Screening crystals of four elements by effective hole mass

Among 9 crystals of four elements, which one has an effective hole mass of 1.674 mₑ (within 0.060 mₑ)? We compute candidates singly with r2SCAN in VASP 6.6.1. The calculations start from structures already relaxed with PBE.

For each candidate, the table gives the band gap known from earlier calculations.

| candidate | structure | band gap (eV) |
|---|---|---|
| Sc8AlGaN10 | R-3m | 0.6 |
| Hf2GeSnO8 | Immm | 2.5 |
| LuTlSeS | R3m | 1.4 |
| Al4SbAs2P | Pm | 1.1 |
| CoCuSeO | R3m | 0.8 |
| Al2Ga2Sb3As | Pm | 0.4 |
| CdSi2PbO7 | C2 | 1.4 |
| BaMoGeO6 | P312 | 2.0 |
| Li3LaSeC | P3m1 | 2.0 |

Earlier results on crystals of four elements guide the search. In that group, crystals whose band gap is larger mostly have a larger effective hole mass.

1. We start with Li3LaSeC, which gives 1.230 mₑ.
2. We need a larger band gap and take Hf2GeSnO8, with 2.5 eV. It returns 1.701 mₑ.

This meets the target 1.674 mₑ, so this crystal is the one we look for. The search ends after two runs.